Crystals that contain carbon: selection by elastic constant C11

Among 11 crystals that contain carbon, we look for one with an elastic constant C11 of 232 GPa ± 10 GPa. Candidates are calculated one by one with PET-OMat-S in UPET 0.3.1. Known formation energies of the candidates, from earlier calculations:

\begin{tabular}{lr}
\hline
candidate & formation energy (eV/atom) \\
\hline
Zr2VCN2 (P-3m1) & -1.2047 \\
TaSnPbC (P3m1) & 0.7056 \\
Hf2Ti2C3N (R-3m) & -1.1671 \\
Pb3C (P-4m2) & 0.8212 \\
TiWSiC3 (P3m1) & 0.1170 \\
TaNbCrMoC2 (P3m1) & -0.2999 \\
WMoC (P3m1) & -0.0748 \\
Zr2Fe4SnC (P4/mmm) & 0.3928 \\
Si5Sn3C4 (P3m1) & 0.5259 \\
TiV3Al2C2 (P3m1) & -0.5947 \\
TiNb2CN2 (I4/mmm) & -1.0260 \\
\hline
\end{tabular}

For crystals that contain carbon, a higher formation energy has mostly gone with a lower elastic constant C11 in earlier results, and the choice follows this.

1. Starting with TiV3Al2C2, the calculation gives 301 GPa.
2. The value exceeds the target, so the choice moves to a higher formation energy. TaNbCrMoC2 (-0.2999 eV/atom) gives 414 GPa.
3. Against the rule of thumb, the result for TaNbCrMoC2 lies further from the target. Formation energy alone does not decide the outcome, and the search goes on. Since the value is too high, the next candidate has a higher formation energy: Si5Sn3C4, with 0.5259 eV/atom. Result: 160 GPa.
4. A linear estimate puts the target at a formation energy of about 0.2918 eV/atom. Zr2Fe4SnC, at 0.3928 eV/atom, is the nearest remaining candidate and gives 235 GPa.

That is the crystal we were looking for, found after four runs.